Here is how I found the pressure at which BN (P6_3/mmc) has a band gap of 3.35 eV, to within 0.03 eV. All runs were done with rev-vdW-DF2 in Quantum ESPRESSO. The settings open to us are 0, 1.5, 3 and 6 GPa, and no other values can be run.

To begin with I tried 6 GPa, which gave 2.95 eV. Since the starting run sat at the extreme end of the range and its result was already too low, the search could only move the other way. I tried 3 GPa next and got 3.19 eV.

A straight line through the last two runs reaches the target at about 1.0 GPa, and the nearest setting available is 1.5 GPa, which gave 3.34 eV. Since this lies within the tolerance, the search was complete after three runs.